Tuning the density of states near the Fermi level of Si2GeC (P6_3mc) by thickness of a film with (10-10) faces

Problem: for Si2GeC (P6_3mc), which thickness of a film with (10-10) faces brings the density of states near the Fermi level to 0.364 states/eV per atom within 0.010 states/eV per atom? Each trial is a PBEsol calculation in VASP. The search is restricted to 5.9, 8.8, 11.8 and 14.7 Å, since no other settings can be run.

We begin at 5.9 Å and obtain 0.433 states/eV per atom. An end setting was used first and its value is too high. Only one side is left to search, and 11.8 Å comes next, with 0.266 states/eV per atom. The target lies between the results at 5.9 Å and 11.8 Å, so 8.8 Å, between the two, comes next. It gives 0.366 states/eV per atom. The result meets the target 0.364 states/eV per atom within the tolerance, so no further run is needed.

The runs are listed below in the order in which they were made.

| thickness (Å) | DOS within 0.2 eV of the Fermi level (states/eV per atom) |
|---|---|
| 5.9 | 0.433 |
| 11.8 | 0.266 |
| 8.8 | 0.366 |